Target for this series: a mean nearest-neighbour distance of 2.640 Å for NiPtRu2 (P4/mmm), within 0.002 Å, by adjusting the strain along [100] under uniaxial stress. Calculations are done with PBEsol in VASP 6.6.1. Only the settings -2.4, -1.2, 0, +1.2 and +2.4 % were available for the calculations.

Starting at +1.2 %, the calculation yielded 2.633 Å. Given that stretching a crystal usually moves its atoms apart, a value that is too low indicates on which side the next setting should lie. Accordingly, +2.4 % was chosen and gave 2.640 Å. The result agrees with the target of 2.640 Å within the tolerance, so no further runs are needed. The search took two runs.